# Search for a specified defect formation energy in point defects in crystals that contain indium

Using PBEsol in VASP 6.6.1, we calculate the defect formation energy of 13 point defects in crystals that contain indium one by one until a value of 7.37 eV, within 0.30 eV, is found.

Values of outward shift of the neighbours for all candidates, known from earlier calculations, are collected in the table below.

\begin{tabular}{lrrr}
\hline
candidate & crystal structure & defect & mean outward shift of neighbours (Å) \\
\hline
Ga2InN3 & I-4m2 & Ga vacancy, cell of 29 atoms & 0.3 \\
In2CdO4 & Imma & Cd vacancy, cell of 27 atoms & 0.1 \\
Zn2InCuSe4 & I-42m & In vacancy, cell of 31 atoms & -0.2 \\
AlIn3O6 & R3 & In vacancy (site 3 of 3), cell of 39 atoms & 0.1 \\
AlIn3SbAs3 & R3m & Sb-on-Al antisite, cell of 32 atoms & 0.2 \\
GaIn3N4 & P3m1 & N vacancy (site 4 of 4), cell of 31 atoms & -0.1 \\
Mg4InSb & R-3m & Mg-on-In antisite, cell of 24 atoms & 0.0 \\
YSc3InN5 & Cm & N vacancy (next to 4 Sc and 2 Y), cell of 29 atoms & 0.1 \\
AlInAs2 & P-4m2 & Al-on-In antisite, cell of 32 atoms & -0.1 \\
LiIn2CuSe4 & I-4 & Cu vacancy, cell of 31 atoms & -0.1 \\
AlInAsP & Cm & In-on-Al antisite (next to 1 As and 3 P), cell of 36 atoms & 0.1 \\
ZnIn2O4 & spinel & In vacancy, cell of 27 atoms & 0.2 \\
In2SbP & R3m & In vacancy (next to 1 P and 3 Sb), cell of 31 atoms & -0.5 \\
\hline
\end{tabular}

Earlier results for point defects in crystals that contain indium show that those with a larger outward shift of the neighbours mostly have a higher defect formation energy. This guides the choice of candidates.

As the first candidate, the Mg-on-In antisite in Mg4InSb has a defect formation energy of 1.36 eV. This is below the target, so a crystal with a larger outward shift of the neighbours is next: the Ga vacancy in Ga2InN3, with 0.3 Å. It gives 7.45 eV. With a result matching 7.37 eV, this crystal is the one sought, identified after two runs.